### Exercise: finding a target effective hole mass among crystals of space group Cm

We search 8 crystals of space group Cm for an effective hole mass of 0.08 mₑ, with a tolerance of 0.02 mₑ, calculating one candidate at a time with PBEsol in VASP. Earlier calculations give the band gap of each candidate, as listed in the table below.

| candidate | band gap (eV) |
|---|---|
| Mg4ZnCdTe6 | 1.745 |
| Al2In4As5P | 0.384 |
| Mg2BeCdS4 | 2.463 |
| Ta3NbN4O4 | 2.004 |
| Al3InAsP3 | 1.391 |
| Cd4TeSe3 | 0.313 |
| AlIn2As2P | 0.621 |
| Zn5Te4Se | 1.081 |

Previous work on crystals of space group Cm shows that a larger band gap mostly comes with a larger effective hole mass, which gives us a sensible order in which to try the candidates.

We start with Zn5Te4Se. Its effective hole mass is calculated to be 0.19 mₑ. Too high. A smaller band gap should help, so AlIn2As2P is next, with a band gap of 0.621 eV. It gives 0.12 mₑ. From a straight line through the two most recent results, we need a band gap of about 0.358 eV. Al2In4As5P, with 0.384 eV, is the closest of the remaining candidates and gives 0.08 mₑ. That is within the tolerance, so the search ends here after three runs.